## Which biaxial strain in the (0001) plane brings GaAlN2 (P3m1) to the wanted maximum zone-centre phonon frequency without LO shift

At which biaxial strain in the (0001) plane does GaAlN2 (P3m1) reach a maximum zone-centre phonon frequency without LO shift of 677 cm⁻¹, within 1 cm⁻¹? I worked this out with PBEsol calculations in VASP 6.6.1. Keep in mind that the calculations can only be done at 0, +1, +2 and +3 %.

The run at 0 % came first, with 700 cm⁻¹. After the first result came back too high at an end of the range, the search could only go one way. +1 % was next in line and returned 692 cm⁻¹. From a linear estimate through the last two runs, the target should be at about +2.9 %. At +3 %, the nearest available setting, the result was 677 cm⁻¹. That was close enough, so the search ended after three runs.